H2C11OF4 (P-1): which pressure gives a minimum optical phonon frequency of 64.2 cm⁻¹, to within 1.0 cm⁻¹? Calculations with PET-MAD-S 1.6+D3(BJ) in UPET should answer this. Only 0, 2, 4 and 6 GPa can be run, and nothing else is available.

Starting at 0 GPa gives 35.8 cm⁻¹. A value below the target at the end of the range leaves only one direction open. The run with 2 GPa comes next and gives 47.5 cm⁻¹. A straight line through the last two runs reaches the target at about 4.9 GPa. Nearest available setting is 4 GPa, which gives 56.5 cm⁻¹. The last two runs, joined by a straight line, meet the target at roughly 5.7 GPa. Using 6 GPa, the nearest available, gives 64.7 cm⁻¹. Inside the tolerance, so search finished. Total: four runs.

Each of the runs above appears in the following table, in chronological order.

```
pressure (GPa)  min. optical phonon at Γ (cm⁻¹)
0                                          35.8
2                                          47.5
4                                          56.5
6                                          64.7
```